# A target band gap among crystals that contain zinc

We have 11 crystals that contain zinc and want the one whose band gap is 1.0 eV, give or take 0.1 eV. Using r2SCAN in GPAW, we compute the band gap candidate by candidate. We start from the known mean atomic mass of each candidate:

| candidate | mean atomic mass (u) |
|---|---|
| ZnCdSeS (Pm) | 72.21 |
| ZnIn5 (R32) | 106.58 |
| ZnAgP (half-Heusler) | 68.07 |
| Na2MgZnAs2 (P-4m2) | 47.58 |
| Zn2GeSn2O8 (C2/m) | 43.75 |
| Zn4Se3S (Amm2) | 66.31 |
| ZnHg2TeSe2 (P-3m1) | 125.35 |
| ZnCd5O6 (P-6m2) | 60.29 |
| HgZnTe2 (R-3m) | 130.29 |
| ZnIn4CdS8 (F-43m) | 63.82 |
| ZnCd3TeSe2S (Cm) | 90.03 |

For crystals that contain zinc, earlier results suggest a simple rule: a higher mean atomic mass mostly means a smaller band gap. We follow it here.

We begin with ZnIn5, which gives 0.0 eV.

Since the result is below the target, we pick ZnCdSeS, with a lower mean atomic mass of 72.21 u. Result: 1.4 eV.

By a linear estimate, the target should sit at a mean atomic mass near 82.03 u. So we try ZnCd3TeSe2S, whose mean atomic mass of 90.03 u is closest, and obtain 1.0 eV.

This crystal meets the target, and we stop after three runs.